# Screening of films with (0001) faces for a chosen work function

Among 17 films with (0001) faces, one with a work function of 4.09 eV is sought. The tolerance is 0.06 eV. Calculations use LDA in VASP and cover one candidate per run.

For each candidate, the mean nearest-neighbour distance was calculated earlier. The table below collects these values.

| candidate | crystal structure | film | mean nearest-neighbour distance (Å) |
|---|---|---|---|
| Mg3In3Sn2(0001) | – | 10 Å, In at the surface | 3.049 |
| MoSi2(0001) | P6_222 | 13.1 Å | 2.489 |
| AlIn2Ni2(0001) | – | 10 Å, Al at the surface | 2.487 |
| NiPd(0001) | – | 8 Å, Pd at the surface | 2.410 |
| Ni(0001) | hcp | 15.9 Å | 2.412 |
| Ge(0001) | hcp | 10.0 Å | 2.842 |
| LiHg3(0001) | P6_3/mmc | 4.7 Å | 3.022 |
| Al3Ni2(0001) | P-3m1 | 4.9 Å | 2.386 |
| Mg3Cd3Sn2(0001) | – | 10 Å, Cd at the surface | 3.066 |
| Te(0001) | P3_121 | 8.0 Å | 2.964 |
| Ti3AgS3(0001) | P6_3/mmc | 4.5 Å | 2.373 |
| Pb(0001) | hcp | 17.5 Å | 3.394 |
| GaP(0001) | R-3m | 18.9 Å | 2.292 |
| Ti3Pb(0001) | P6_3/mmc | 4.7 Å | 2.703 |
| In2Ni2Ge(0001) | – | 10 Å, Ge at the surface | 2.503 |
| Hf(0001) | P6/mmm | 10.1 Å | 2.818 |
| NiCu(0001) | – | 8 Å, Cu at the surface | 2.419 |

Earlier results for films with (0001) faces show a trend. Those with a larger mean nearest-neighbour distance mostly have a smaller work function. This guides the choice of candidates.

MoSi2(0001) is calculated first. It gives 4.46 eV. The value lies above the target. So the next candidate should have a larger mean nearest-neighbour distance. Ti3Pb(0001) is chosen, at 2.703 Å. Its result is 4.44 eV. Since the value is too high, Te(0001) follows. Its mean nearest-neighbour distance of 2.964 Å is larger. The calculation gives 5.14 eV. Against expectation, Te(0001) moved the result away from the target. The mean nearest-neighbour distance does not explain everything. Since the value is too high, Pb(0001) follows. Its mean nearest-neighbour distance of 3.394 Å is larger. The calculation gives 4.06 eV. This crystal is the one sought. The search ends after four runs.